### Finding the share of Sn replaced by Ge that gives WSnO5 (Cm) the right volume per atom

The aim here is to find the share of Sn replaced by Ge at which the volume per atom of WSnO5 (Cm) reaches 11.808 Å³, within 0.060 Å³. Calculations with PBEsol in the unnamed code provide the answer. Because runs can only be performed at 0, 33.3, 66.7 and 100 %, the question comes down to choosing among these settings.

The search begins at 0 %, where the result is 12.741 Å³.
The search began at the edge of the range, where the result turned out too high. That narrowed the options to settings on one side only, and the following run, with 66.7 %, gives 11.795 Å³.
This result is close enough to the target of 11.808 Å³, and the search stops.